**A target density among crystals of space group P3m1 that contain carbon**

Target: a density of 5.2 g/cm³, within 0.2 g/cm³, among 11 crystals of space group P3m1 that contain carbon. Each candidate is calculated with PBEsol in GPAW, one after the other.

The table below gives the known mean atomic mass for every candidate.

```json
[
  {"candidate": "TaWSiC", "mean atomic mass (u)": 101.2},
  {"candidate": "Ge11C", "mean atomic mass (u)": 67.6},
  {"candidate": "CsRb3CuIrC4", "mean atomic mass (u)": 69.3},
  {"candidate": "ZrTaC2", "mean atomic mass (u)": 74.0},
  {"candidate": "HfSi5SnC5", "mean atomic mass (u)": 41.5},
  {"candidate": "Si4GeC", "mean atomic mass (u)": 32.8},
  {"candidate": "TiNb3Al2C2", "mean atomic mass (u)": 50.6},
  {"candidate": "W2Si3C5", "mean atomic mass (u)": 51.2},
  {"candidate": "TiWC2", "mean atomic mass (u)": 63.9},
  {"candidate": "TiMo3CN3", "mean atomic mass (u)": 48.7},
  {"candidate": "Zr2HfCN2", "mean atomic mass (u)": 66.8}
]
```

Among crystals of space group P3m1 that contain carbon, a higher mean atomic mass mostly goes with a higher density, according to earlier results. This guides the choice of candidates.

The first run, for TaWSiC, yields a density of 12.9 g/cm³. Since the value is above the target, a crystal with a lower mean atomic mass is chosen next. This is W2Si3C5, at 51.2 u, and it gives 7.5 g/cm³. The result is too high, so the next candidate has a lower mean atomic mass: Si4GeC, with 32.8 u. It gives 3.2 g/cm³. The linear estimate from the last two results is a mean atomic mass of about 41.4 u. The closest remaining candidate is HfSi5SnC5, with 41.5 u. It gives 5.3 g/cm³. The value meets the target 5.2 g/cm³ within the tolerance, so this crystal is the result of the search.